# Biaxial strain in the (0001) plane as a means of setting the density of Si13Ge (R3m)

At which biaxial strain in the (0001) plane does the density of Si13Ge (R3m) come to 2.42 g/cm³, to within 0.01 g/cm³? Calculations with PET-OMat-S in UPET are used to answer this. Calculations are available only at the following settings: 0, +1.2, +2.4 and +3.6 %.

At 0 %, the initial calculation yields 2.52 g/cm³. So far the result is too high. It is known that stretching a crystal usually lowers its density. The search therefore moves to +1.2 %, which yields 2.47 g/cm³. Linear estimation from the two latest results suggests a setting of about +2.4 %. The nearest one available, +2.4 %, returns 2.42 g/cm³. This lies within the tolerance around the target of 2.42 g/cm³, and the search ends after three runs.